## Step by step: setting the density of Co2PtRuSi8 (R3m) with the biaxial strain in the (0001) plane

Here we search for the biaxial strain in the (0001) plane that gives Co2PtRuSi8 (R3m) a density of 6.304 g/cm³, to within 0.006 g/cm³. The calculations are done with SevenNet-0, using SevenNet 0.13.0. We cannot choose any setting we like here. The only ones we can run are -3, -2, -1 and 0 %.

We begin at 0 %. This first run gives 6.227 g/cm³.

The value so far is too low. We know that stretching a crystal usually lowers its density, so the next setting should lie on the side this points to. We try -2 %, which gives 6.302 g/cm³. That result lies within the tolerance, and we can stop here. The search took two runs.